The aim of this series is to determine at which biaxial strain in the (0001) plane the strain normal to the plane of MoTe2 (P6_3/mmc) reaches −0.62 %, within 0.10 %. Calculations with LDA in Quantum ESPRESSO are used to answer this. Runs are possible at -2, -1, +1 and +2 % and at no other settings.

The initial run was made at +2 % and produced −1.13 %.
The value obtained so far is too low. Since a crystal that is stretched in a plane usually gets thinner across it, the next run was made at +1 %, which gives −0.62 %.
The tolerance is met, and the search is accordingly closed.